Fermi velocity of LaS (rock salt) as a function of pressure

Target: a Fermi velocity of 8.51 ×10⁵ m/s ± 0.02 ×10⁵ m/s for LaS (rock salt). Parameter varied: pressure. Method: PBE+D4, CP2K. Only the settings 0, 2, 4 and 6 GPa are available for the calculations.

At 6 GPa the first result is 8.76 ×10⁵ m/s. The first run used an end setting of the range and its result was too high, so only settings on one side remain. The next is 2 GPa, which gives 8.52 ×10⁵ m/s. This meets the target of 8.51 ×10⁵ m/s within the tolerance, and the search stops here.